Finding the pressure that gives TiCu2PbO4 (I-4m2) the wanted lattice parameter c

For TiCu2PbO4 (I-4m2), we search for the pressure that gives a lattice parameter c of 11.0241 Å, within 0.0600 Å. Each run uses PBE in GPAW 26.7.0. We pick the answer from 0, 5, 10 and 20 GPa, because those are the only settings we can run.

The first run, at 0 GPa, gives 12.2816 Å. So far the result is too high. We know that pressure usually shortens the lattice parameters, so the next run uses 10 GPa and gives 11.5657 Å. Fitting a straight line to the last two runs puts the target near 17.6 GPa. We take 20 GPa, the closest setting, which yields 11.0328 Å. That is close enough to the target of 11.0241 Å, and the search ends.